This search seeks the pressure for which Os (hcp) has a lattice parameter c of 4.2995 Å, with a tolerance of 0.0009 Å. Each run is a PBEsol calculation performed in GPAW. Within this study, a crystal can be evaluated at 0, 2, 4 and 6 GPa only.

Starting at 6 GPa, one obtains 4.2876 Å.
The result up to this point is too low. Given that pressure usually shortens the lattice parameters, the setting 2 GPa is examined next. It gives 4.2991 Å.
This agrees with the target of 4.2995 Å within the tolerance, and the search ends after two runs.